Sb2Te2S (R3m): pressure required for a given mean nearest-neighbour distance

For Sb2Te2S (R3m), the mean nearest-neighbour distance is to be brought to 2.8697 Å, within 0.0030 Å, by choice of pressure. Each run is a calculation with PBE+D3(BJ) in VASP. The set of settings for which results can be obtained is limited to 0, 1.5, 3 and 6 GPa.

Starting at 1.5 GPa gives 2.8833 Å.

The last result is too high, and pressure usually brings the atoms closer together. Accordingly, 3 GPa is tried next. It yields 2.8684 Å. This meets the target 2.8697 Å within the tolerance. The search ends, having taken two runs.